The question is this. At which biaxial strain in the (001) plane does the volume per atom of ZnHgPI (Pmm2) reach 26.56 Å³, within 0.04 Å³? We answer it with calculations using LDA in SIESTA 5.4.2. The choice is restricted. Runs are possible at -2, -1, 0, +1 and +2 %, and not at values in between.

A first calculation at -1 % gives 26.77 Å³.

Here the result is too high. Since stretching a crystal usually gives it more volume, we can tell where to look rather than guess. The next run uses -2 %, and it yields 26.56 Å³.

We are now within the tolerance, and the search is complete.